My aim was to find the biaxial strain in the (001) plane for which the volume per atom of Ti4CN (I-4m2) comes to 12.763 Å³ with an accuracy of 0.020 Å³. I did this with PET-MAD-S 1.6 in UPET 0.3.1. Only -1, -0.5, 0, +0.5 and +1 % could be used as settings in my runs.

I began with a run at 0 %, which gave 12.938 Å³.
Because stretching a crystal usually gives it more volume, and my value was too high, I tried -1 % next and obtained 12.758 Å³.
Since this lies within the tolerance, I took it as the final result and stopped.